# Which of the crystals that contain sodium has the wanted lattice thermal conductivity at 300 K

We seek, among 11 crystals that contain sodium, one with a lattice thermal conductivity at 300 K of 16 W/(m K) (tolerance 1 W/(m K)). Candidates are calculated one by one with PBEsol in VASP 6.6.1.

From earlier calculations, the transverse speeds of sound of the candidates are as follows.

```
candidate   structure  transverse speed of sound (km/s)
NaLi2LaBi2      P-3m1                             2.130
NaLi7Se4        P-43m                             2.782
NaMgP          P4/nmm                             3.384
Na6SeS2        I4/mmm                             2.839
NaScO2           R-3m                             4.595
NaNbS2       P6_3/mmc                             3.517
NaTlO2           R-3m                             2.302
NaPN2           I-42d                             5.219
NaZnP          P4/nmm                             2.837
KNa2As        Heusler                             2.320
NaNbSe2      P6_3/mmc                             2.743
```

Earlier results suggest that, for crystals that contain sodium, a higher transverse speed of sound usually comes with a higher lattice thermal conductivity at 300 K, so we choose accordingly.

The first candidate is NaLi7Se4. Its lattice thermal conductivity at 300 K comes out at 4 W/(m K). Too low, so NaPN2 is tried next, with its higher transverse speed of sound of 5.219 km/s. Result: 16 W/(m K). We have found the crystal matching 16 W/(m K), after two runs.